**Determining the pressure that yields a target volume per atom in ZrHfIn2Si2 (P-3m1)**

This section seeks the pressure for which ZrHfIn2Si2 (P-3m1) attains a volume per atom of 19.11 Å³, allowing a deviation of 0.07 Å³. The volume per atom is calculated with PBE using VASP 6.6.1. Runs were possible at 0, 2, 4, 6 and 8 GPa only, and the discussion below is confined to these settings.

As a starting point, the calculation at 0 GPa gives 19.49 Å³. At 2 GPa, the calculation gives 19.11 Å³. This setting was selected because the preceding value was too high and because pressure lowers the volume per atom. This lies within the tolerance, and the search therefore ends after two runs.